# Searching crystals that contain gallium for a target band gap

Among 13 crystals that contain gallium, we look for one with a band gap of 1.92 eV, to within 0.04 eV. Candidates are calculated one after another with PBEsol+D3(BJ) in Quantum ESPRESSO. All calculations start from structures that had been relaxed with r2SCAN. Known values of the mean atomic mass for the candidates are listed here.

```json
[
  {"candidate": "Ga2AsN (Pmn2_1)", "mean atomic mass (u)": 57},
  {"candidate": "Ga2SbAs (P3m1)", "mean atomic mass (u)": 84},
  {"candidate": "Al3Ga2Sb4P (R3m)", "mean atomic mass (u)": 74},
  {"candidate": "GaN (wurtzite)", "mean atomic mass (u)": 42},
  {"candidate": "GaSb (I-4m2)", "mean atomic mass (u)": 96},
  {"candidate": "AlGaIn2As4 (P-42m)", "mean atomic mass (u)": 78},
  {"candidate": "Ga2AsP (P-4m2)", "mean atomic mass (u)": 61},
  {"candidate": "Ga3InAs2P2 (Cm)", "mean atomic mass (u)": 67},
  {"candidate": "Ga3InSb4 (P3m1)", "mean atomic mass (u)": 101},
  {"candidate": "Ga3AlAs4 (P-43m)", "mean atomic mass (u)": 67},
  {"candidate": "Ga5As3P2 (Imm2)", "mean atomic mass (u)": 64},
  {"candidate": "Ga3SbAs2P2 (Cm)", "mean atomic mass (u)": 68},
  {"candidate": "AlGa2InAs4 (P-42m)", "mean atomic mass (u)": 73}
]
```

Earlier results hold a useful trend for crystals that contain gallium. Their band gaps mostly fall as their mean atomic masses rise, so a higher mean atomic mass points to a smaller band gap, and this guides the choice.

Starting with Ga5As3P2, the band gap comes out as 0.85 eV. The value falls short of the target. A crystal with a lower mean atomic mass is next, GaN with 42 u, and it gives 1.90 eV. That meets the tolerance. The search ends here after two runs.